**Finding the pressure at which ZrO2 (fluorite) reaches a wanted lattice parameter a**

This search targets a lattice parameter a of 5.12 Å (within 0.01 Å) for ZrO2 (fluorite), varying the pressure. All runs use PBE in ABINIT 10.8.3. Runs can be performed at 0, 4, 8, 12 and 16 GPa, but not at any intermediate setting.

A first run at 16 GPa gives 5.01 Å. So far the value is too low. We know that pressure usually shortens the lattice parameters, so the search continues with 12 GPa and obtains 5.04 Å. A linear estimate from the last two results points to about 1.3 GPa, so we run at 0 GPa and obtain 5.11 Å. The result falls within the tolerance, and no further runs are needed.